Tuning the mean nearest-neighbour distance of Bi2SeO2 (I4/mmm) by biaxial strain in the (110) plane

Bi2SeO2 (I4/mmm): which biaxial strain in the (110) plane gives a mean nearest-neighbour distance of 2.5221 Å, to within 0.0009 Å? Calculations with PBEsol in VASP 6.6.1 should answer this. Calculations are limited to the settings 0, +1.2, +2.4 and +3.6 %.

Run 1, at +1.2 %, gives 2.5100 Å. As the value is too low and stretching a crystal usually moves its atoms apart, the search moves to +2.4 %. This gives 2.5160 Å. Drawing a straight line through the last two points puts the target near +3.6 %. The closest setting on offer is +3.6 %. Result: 2.5221 Å. That meets the target of 2.5221 Å within tolerance. No further runs needed.

Each of the runs above appears in the following table, in chronological order.

| strain (%) | mean nearest-neighbour distance (Å) |
|---|---|
| 1.2 | 2.5100 |
| 2.4 | 2.5160 |
| 3.6 | 2.5221 |